**Target formation energy: a search across crystals of space group Pna2_1**

The aim of this search is a formation energy of -0.870 eV/atom within 0.050 eV/atom among 11 crystals of space group Pna2_1. The formation energy of each candidate was calculated individually with PET-MAD-S 1.6 in UPET.

From earlier calculations, I have the following values of volume per atom for the candidates.

```
candidate,volume per atom (Å³)
MgSiSb2,30.25
ZnSiN2,10.28
MgGeN2,11.76
BeSiN2,8.31
CdP2,23.38
MgSiN2,10.61
ZnP2,19.69
InAlN2,12.71
MgSiP2,21.08
ZnGeN2,11.35
CdSb2,35.73
```

Earlier results for crystals of space group Pna2_1 show that those with a larger volume per atom mostly have a higher formation energy. I used this to guide the choice of the next candidate. The first candidate is CdSb2, whose formation energy comes out as -0.052 eV/atom. Since the result exceeds the target, the next candidate has a smaller volume per atom. I took MgSiP2 (21.08 Å³) and obtained -0.524 eV/atom. A linear estimate from the last two points gives a volume per atom of about 10.34 Å³, so I chose ZnSiN2, whose volume per atom of 10.28 Å³ is the nearest among the remaining candidates. This gives -1.002 eV/atom. Drawing a straight line through the two most recent results gives a volume per atom of roughly 13.26 Å³. I therefore calculated InAlN2 (12.71 Å³), the nearest candidate left, and obtained -0.874 eV/atom. The search therefore ends here, with this crystal as the one sought.